Here the task is to tune the biaxial strain in the (0001) plane until the mean nearest-neighbour distance of MgTe (wurtzite) is 2.7590 Å, within 0.0020 Å. The runs are done with MACE-MPA-0+D3(BJ) in MACE. You can only run the calculation at the following settings: -1.5, -0.75, 0, +0.75 and +1.5 %.

Our first run is at +1.5 %. The result is 2.7906 Å.

So far the value is too high. Since stretching a crystal usually moves its atoms apart, the next run uses +0.75 %, which gives 2.7862 Å.

The result moved the right way without reaching the target. A run further on, at −0.75 %, gives 2.7687 Å.

Drawing a straight line through the last two results, we expect the target at about −1.58 %. We run at the closest available setting, −1.5 %, and get 2.7601 Å.

That meets the target of 2.7590 Å within the tolerance, and the search ends.